### A crystal with the target minimum direct gap among films that contain oxygen

This section describes how I searched 10 films that contain oxygen for a minimum direct gap of 1.276 eV (within 0.080 eV), computing the minimum direct gap for each candidate in turn with revPBE in SIESTA.

For reference, the candidates and their mean nearest-neighbour distance, known from earlier calculations, are:

```
candidate	crystal structure	film	mean nearest-neighbour distance (Å)
Ag2O(111)	–	8 Å, O at the surface	2.115
HfO2(100)	P4_2/nmc	5.4 Å	2.068
YTaO4(100)	I-4m2	6.0 Å	1.989
Ta2O5(010)	Pmmn	6.6 Å	1.943
NaBiO2(001)	C2/c	7.2 Å	2.281
Ag6SeO2(111)	–	8 Å, Se at the surface	2.185
In2O3(0001)	R-3c	4.9 Å	2.081
Ag6SO2(111)	–	8 Å, S at the surface	2.168
TiO2(010)	Pnma	7.5 Å	1.830
Nb2O5(100)	C2/m	19.4 Å	1.873
```

In earlier results for films that contain oxygen, the ones whose mean nearest-neighbour distance is larger mostly have a minimum direct gap that is smaller. This trend, which I apply only within films that contain oxygen, guided the choice.

For the first candidate, Ag6SeO2(111), the calculation gives 0.881 eV. To raise the result, I turned to Ag2O(111), which has a smaller mean nearest-neighbour distance of 2.115 Å. Its result is 0.669 eV. Against the rule of thumb, Ag2O(111) moved the result away from the target. The mean nearest-neighbour distance evidently does not determine the outcome alone, and the search continued. To raise the result, I turned to HfO2(100), which has a smaller mean nearest-neighbour distance of 2.068 Å. Its result is 2.818 eV. Linearly, the last two results suggest a mean nearest-neighbour distance of roughly 2.102 Å. The nearest remaining candidate, In2O3(0001) (2.081 Å), gives 1.270 eV. With this result, the crystal meets the target value 1.276 eV, and no further candidates were needed.